The task is to pick, from 11 silicon-doped crystals, one with a substitution energy of 1.823 eV, allowing 0.100 eV either way. The substitution energy of each candidate is calculated with PBE in GPAW 26.7.0, one at a time. We begin with what earlier calculations tell us: the change in volume per atom of every candidate, shown in the table below.

```json
[
  {"candidate": "Li4Zn4As3P", "crystal structure": "P-43m", "defect": "Si-doped, cell of 48 atoms", "change in volume (%)": 0.3},
  {"candidate": "B4PN3", "crystal structure": "Cm", "defect": "Si-doped, cell of 32 atoms", "change in volume (%)": 4.9},
  {"candidate": "CoGe", "crystal structure": "P2_13", "defect": "Si-doped, cell of 32 atoms", "change in volume (%)": -0.8},
  {"candidate": "Al5GaAs6", "crystal structure": "Cm", "defect": "Si-doped, cell of 36 atoms", "change in volume (%)": 0.0},
  {"candidate": "GaP", "crystal structure": "zinc blende", "defect": "Si-doped, cell of 32 atoms", "change in volume (%)": 0.5},
  {"candidate": "AlCuS2", "crystal structure": "I-42d", "defect": "Si-doped, cell of 32 atoms", "change in volume (%)": 0.5},
  {"candidate": "NaGe3P3", "crystal structure": "Pmc2_1", "defect": "Si-doped, cell of 28 atoms", "change in volume (%)": -1.2},
  {"candidate": "La6GaAs", "crystal structure": "P4/mmm", "defect": "Si-doped, cell of 32 atoms", "change in volume (%)": 0.1},
  {"candidate": "RbGa3", "crystal structure": "I-4m2", "defect": "Si-doped, cell of 24 atoms", "change in volume (%)": 0.2},
  {"candidate": "BP", "crystal structure": "I-4m2", "defect": "Si-doped, +1.6% biaxial strain in the (001) plane, cell of 32 atoms", "change in volume (%)": 0.0},
  {"candidate": "Ge", "crystal structure": "P6_3/mmc", "defect": "Si-doped, −2% biaxial strain in the (0001) plane, cell of 36 atoms", "change in volume (%)": -0.2}
]
```

To choose among the candidates, we relied on a trend seen in earlier results for silicon-doped crystals: a larger change in volume per atom mostly goes with a higher substitution energy. The calculation for Si-doped CoGe, the first candidate, gives -0.646 eV. This is too low, so we next take a crystal with a larger change in volume per atom: Si-doped GaP, whose change in volume per atom is 0.5 %. It gives 1.765 eV. This crystal is therefore the one we set out to find, with 1.823 eV as the target, and no further candidates needed checking.